**Searching among crystals of space group P4mm for a chosen mean nearest-neighbour distance**

Here 10 crystals of space group P4mm are screened for a mean nearest-neighbour distance of 2.57 Å, within 0.02 Å. The mean nearest-neighbour distance of each candidate is computed separately with r2SCAN+SOC in the unnamed plane-wave code.

The mean atomic mass of each candidate is already known and listed below.

| candidate | mean atomic mass (u) |
|---|---|
| TaWMo2N2 | 97.5 |
| TiCuIrW | 121.9 |
| Ti2TaWN2 | 81.4 |
| TiCuRuW | 99.1 |
| Zr2TaWN2 | 95.9 |
| BaTiO3 | 46.6 |
| Sr2SnSbP2 | 79.6 |
| TiIrRuW | 131.2 |
| CaTi2PbO6 | 43.9 |
| Hf2TaWN2 | 125.0 |

Earlier results for crystals of space group P4mm point to a relation between mean atomic mass and mean nearest-neighbour distance. A higher mean atomic mass mostly comes with a larger mean nearest-neighbour distance. The search is guided by this relation. The first candidate is Hf2TaWN2. Its mean nearest-neighbour distance comes out as 2.26 Å. A result that is too low calls for a higher mean atomic mass. The candidate TiIrRuW has 131.2 u. It yields 2.57 Å. With this result, the target of 2.57 Å is met within the tolerance. The crystal sought has thus been found.